Biaxial strain in the (100) plane and the density of SrCuO2 (P4/mmm)

This entry tracks a search over biaxial strain in the (100) plane for SrCuO2 (P4/mmm). The target is a density of 5.69 g/cm³ within 0.01 g/cm³, and each run uses MACE-MPA-0 in MACE 0.3.16. We can run at -3.6, -2.4, -1.2 and 0 %, with nothing in between.

Run 1, at 0 %, comes out at 5.60 g/cm³.

Because stretching a crystal usually lowers its density, a value that is too low means stepping toward −1.2 %. Result: 5.69 g/cm³. That is within tolerance, so the search stops here.